**Finding the strain along [0001] under uniaxial stress at which Bi2TeSe2 (R-3m) reaches a target median optical transition energy**

The task is to tune the strain along [0001] under uniaxial stress for Bi2TeSe2 (R-3m) until its median optical transition energy is 2.84 eV, give or take 0.01 eV. Each run is an r2SCAN+D3(BJ) (shifted to the HSEsol gap) calculation in VASP. Runs are possible only at 0, +1.2, +2.4 and +3.6 %.

The search begins at +2.4 %, where the value is 2.88 eV. The result lies above the target. To see which way to move, we run at 0 %. The value there is 2.78 eV. The linear estimate from the last two runs is about +1.4 %. We take +1.2 %, the closest available setting. The result is 2.84 eV. This meets the target of 2.84 eV. The search took three runs.